## Tuning the mean nearest-neighbour distance of Al3Ga2As3P2 (Imm2) by biaxial strain in the (100) plane

The mean nearest-neighbour distance of Al3Ga2As3P2 (Imm2) should come to 2.3721 Å, within 0.0020 Å. I search over the biaxial strain in the (100) plane, with GFN1-xTB in tblite 0.8.0. I have no settings other than -3, -2, -1 and 0 % to work with.

I start at 0 %. It gives 2.4033 Å.

Current result: too high. Because stretching a crystal usually moves its atoms apart, the next setting is -1 %. It gives 2.3902 Å.

A linear estimate gives about -2.4 %. I take -2 %, the nearest setting, and get 2.3782 Å.

Right way, too small a step. I try -3 %, which gives 2.3674 Å.

Neither -3 % nor -2 % is within the tolerance, although the target falls between their results. Closest: -3 %, giving 2.3674 Å. Linear interpolation puts 2.3721 Å at about -2.6 %.